At what biaxial strain in the (001) plane does the mean nearest-neighbour distance of NbPO5 (P4/nmm) come to 1.595 Å, within 0.001 Å? To answer this, we ran calculations with PBE in VASP 6.6.1 at a sequence of settings. The calculations could only be carried out at -3, -2, -1 and 0 %, so the answer has to be read from these settings.

A first run at 0 % yielded 1.603 Å. Since stretching a crystal usually moves its atoms apart, and the value found so far was too high, the search shifted to −1 %, where the result was 1.599 Å.

From a linear estimate based on the last two runs we expected the target at about −2.0 %, so we ran at −2 %, the closest setting available, and obtained 1.595 Å. This lies within the tolerance, so the search ended here after three runs.